We look for the biaxial strain in its plane that brings the mean nearest-neighbour distance of VClO (single layer) to 2.13 Å, with a tolerance of 0.01 Å. The calculations use r2SCAN as implemented in VASP. The calculations are limited to a fixed set of settings, namely 0, +1.2, +2.4 and +4.8 %.

Our first run is at 0 % and gives 2.10 Å. It is well established that stretching a crystal usually moves its atoms apart. With the current value too low, the sensible next choice is +1.2 %, and it yields 2.11 Å. We are heading in the right direction but are not there yet. A run at +2.4 %, further along, gives 2.13 Å. Since this lies within the tolerance, no further runs are needed.